Which of 12 crystals of space group R-3m has a formation energy of −1.27 eV/atom, within 0.07 eV/atom? We calculate the formation energy of one candidate at a time with MACE-MPA-0 in MACE.

The following table collects the mean nearest-neighbour distance of each candidate, as known from earlier calculations.

```
candidate   mean nearest-neighbour distance (Å)
Li4GaIn2Bi                                 2.88
Sc3In2N5                                   2.28
Ca2Ga2HgO6                                 1.93
CoNi2RuSi8                                 2.35
ErNbC2                                     2.32
NiIrSi4                                    2.37
LiAsO2                                     2.21
ZnPbTe2                                    3.01
Al4Ag                                      2.82
Co3Pd2                                     2.56
Zn2GaIn3O8                                 2.07
W4Mo                                       2.74
```

The search draws on a trend in earlier results for crystals of space group R-3m. Those with a larger mean nearest-neighbour distance mostly show a higher formation energy.

The first candidate is Co3Pd2, and its formation energy comes out at 0.09 eV/atom. Since the value lies above the target, we choose Zn2GaIn3O8 for its smaller mean nearest-neighbour distance, 2.07 Å. Its result is −1.71 eV/atom. A straight line through the last two results puts the target at a mean nearest-neighbour distance of about 2.19 Å. Of the remaining candidates, LiAsO2 comes nearest with 2.21 Å, and it gives −1.31 eV/atom. That matches the target of −1.27 eV/atom, and the search ends after three runs.